At which pressure does the lattice parameter c of MgGe2PbN4 (Cm) come to 5.2389 Å, within 0.0070 Å? I settle this with MACE-MPA-0 calculations in MACE. I can run the calculations only at the following settings: 0, 2.5, 5, 7.5 and 10 GPa.

The first run, at 2.5 GPa, gives 5.1977 Å. The result so far is too low. Since pressure usually shortens the lattice parameters, I move to 0 GPa, which gives 5.2377 Å. This meets the target of 5.2389 Å: at 0 GPa, the value is 5.2377 Å. The search took two runs.